We want to find the strain along [010] under uniaxial stress at which InAgO (Pma2) has a transverse strain of 0.8 %, give or take 0.1 %. To find it, we run rev-vdW-DF2 in VASP. We can only run the calculation at a fixed set of settings, namely -1.6, -0.8, +0.8 and +1.6 %.

So first we try −0.8 %. That gives 0.4 %.

The value so far is too low. We know that a crystal that is stretched in one direction usually shrinks across it, so the next setting should lie on the side that corrects this. That points to −1.6 %, which gives 0.8 %.

At −1.6 %, with 0.8 %, we're within the tolerance, and we can stop after two runs.